### Selecting, from crystals that contain aluminium, a crystal of given transverse speed of sound

This section searches 13 crystals that contain aluminium for one whose transverse speed of sound equals 1.85 km/s, allowing a deviation of 0.08 km/s. Each candidate is calculated separately in SevenNet with SevenNet-l3i5. The following table lists the mean nearest-neighbour distance of the candidates, taken from earlier calculations.

```
candidate            mean nearest-neighbour distance (Å)
Al2GaF9 (P4/mmm)                                   1.834
Hf3Al2W3C4 (P3m1)                                  2.311
AlInCu2O4 (P2/m)                                   1.906
Ca3Al2GaSb (Imm2)                                  2.873
AlGaIn6N8 (Cm)                                     2.039
AlGa6As5P2 (Cm)                                    2.428
AlNiRu2 (Heusler)                                  2.564
SrAlGaGe2O8 (P3)                                   1.819
AlCuAgPt (Pmmm)                                    2.643
AlFe3C (Pm-3m)                                     2.033
YAlO3 (P3m1)                                       1.972
Al7Co3Ni2Pt2 (P2/m)                                2.481
Al4AsP3 (R3m)                                      2.387
```

The choice of candidates draws on earlier results for crystals that contain aluminium, which indicate that a larger mean nearest-neighbour distance mostly goes together with a lower transverse speed of sound.

The calculation for YAlO3, taken first, gives 3.06 km/s.

To lower the result, a candidate with a larger mean nearest-neighbour distance is selected, namely Al7Co3Ni2Pt2 (2.481 Å). It yields 2.21 km/s.

Drawing a straight line through the two most recent results, the target corresponds to a mean nearest-neighbour distance of roughly 2.697 Å. Among the candidates left, AlCuAgPt, with 2.643 Å, lies closest, and its calculation gives 1.90 km/s.

The deviation from the target lies within the tolerance. This crystal is accordingly the one sought, found after three runs.